The question addressed here is at which biaxial strain in its plane the mean nearest-neighbour distance of ZnHgBr4 (single layer) reaches 2.701 Å, within 0.001 Å, and it is answered by PBE+D4 calculations in VASP. Calculations are available only at 0, +1.2, +2.4 and +3.6 %, so the answer can be given only in terms of these settings.

The first run, at 0 %, gives 2.672 Å. The present value is too low. Given that stretching a crystal usually moves its atoms apart, the appropriate step is towards +1.2 %, and the run at that setting returned 2.680 Å. A straight line through the last two runs reaches the target at about +4.3 %. The nearest available setting is +3.6 %, which gives 2.701 Å. With this value inside the tolerance, the search is complete, having taken three runs in total.